The aim is to find the biaxial strain in the (001) plane at which the mean nearest-neighbour distance of HfGa5Co (P4/mmm) comes to 2.5891 Å, within 0.0008 Å. Calculations with PBE in GPAW 26.7.0 are used for this. Runs may be made at -0.5, 0, +0.5 and +1 %. No other settings are possible.

The first run, at 0 %, gives 2.5778 Å. It is known that stretching a crystal usually moves its atoms apart. With the current value too low, this points to +1 % as the next setting, which gives 2.5886 Å. This is within the tolerance, and the search ends here.